The aim is to find the share of S replaced by Se at which the lattice parameter a of ZrS2 (P2_1/c) comes to 6.421 Å, within 0.006 Å, using GFN1-xTB calculations in tblite 0.8.0. The accessible settings are limited to 0, 62.5, 75 and 100 %, and no intermediate values can be run.

At 100 %, the first run gives 6.495 Å.

With the first run at the end of the available range and its result too high, all remaining candidates lie on one side. 75 % is tried next and gives 6.419 Å. This is within the tolerance of the target, and the search ends.